Finding a crystal with a given maximum atomic spin moment among crystals that contain tungsten

Task: among 11 crystals that contain tungsten, find one whose maximum atomic spin moment is 2.439 μB, within 0.100 μB. Candidates are computed one after another. We use WC in FLEUR MaX-R8.1. The geometry of each crystal was first relaxed with PBEsol.

The density of states near the Fermi level of every candidate is known from earlier calculations. It is shown below.

```
candidate	structure	DOS within 0.2 eV of the Fermi level (states/eV per atom)
AlFe2W	Heusler	0.802
NbCo4W	F-43m	1.705
Co4WMo	F-43m	1.702
Al6WMo	C2/m	0.532
CoW	R-3m	1.109
CoNiW2Si2	R-3m	0.504
Cr2WMoN4	Pmm2	0.645
Fe7W	Im-3m	0.602
Zn2FeW	P4/mmm	0.485
Co3Ni3PtW	P-4m2	1.065
TiCo4W	F-43m	1.708
```

Among crystals that contain tungsten, a higher density of states near the Fermi level mostly goes with a smaller maximum atomic spin moment. Earlier results show this. We use it to pick the next candidate. The first calculation is for Co3Ni3PtW. It yields 0.924 μB. This is too low. So a crystal with a lower density of states near the Fermi level comes next. That is Zn2FeW, with a density of states near the Fermi level of 0.485 states/eV per atom. It gives 2.493 μB. This crystal is the one we were looking for. The search ends.